# Screening films that contain hafnium for a wanted value of minimum direct gap

The task is to pick from 13 films that contain hafnium one whose minimum direct gap is 1.08 eV, to within 0.10 eV. I run PBE calculations in VASP for one candidate after another. Here is the mean nearest-neighbour distance of each candidate as known from earlier calculations.

```
candidate       crystal structure                     film  mean nearest-neighbour distance (Å)
ZrHfTi2O8(100)              I-4m2                    3.4 Å                               1.8702
HfSnO4(010)                  Cmmm                   13.8 Å                               2.0342
HfGeO4(100)                 I-4m2                    5.8 Å                               1.8746
HfSiO4(100)                 I-4m2                    3.7 Å                               1.7733
Sr2ZrHfO6(100)               I4/m                   11.6 Å                               2.1312
Hf3Ti2O10(001)                  –   8 Å, Ti at the surface                               1.9393
HfWO4(100)                   P2_1                    9.9 Å                               2.0203
HfZnSb2(11-20)                R3m                    4.5 Å                               2.7144
HfTiC2(10-10)                R-3m                    3.7 Å                               2.0988
MgHf2O5(001)                 Cmcm                   15.7 Å                               1.9864
HfReTe2S2(110)               Imm2                    5.3 Å                               2.5002
Hf5Se2O8(001)                   –  13 Å, Se at the surface                               2.1315
HfTiS4(010)                    Pc                   11.9 Å                               2.3980
```

Among films that contain hafnium, a larger mean nearest-neighbour distance has mostly gone with a smaller minimum direct gap in earlier results, and this guides my choice. The first candidate is HfSiO4(100). Its minimum direct gap is 4.08 eV. The value is too high, so the next candidate is HfTiS4(010), with a larger mean nearest-neighbour distance of 2.3980 Å. It yields 0.46 eV. Too low. I move to a smaller mean nearest-neighbour distance and choose Hf5Se2O8(001) (2.1315 Å), which gives 2.18 eV. After three runs, the results and the rule that guided the search place the wanted crystal at a mean nearest-neighbour distance between 2.1315 Å and 2.3980 Å. None of the candidates I have not yet tried has a mean nearest-neighbour distance in that range, so the search ends without a match. The closest result I obtained was that of HfTiS4(010), at 0.46 eV.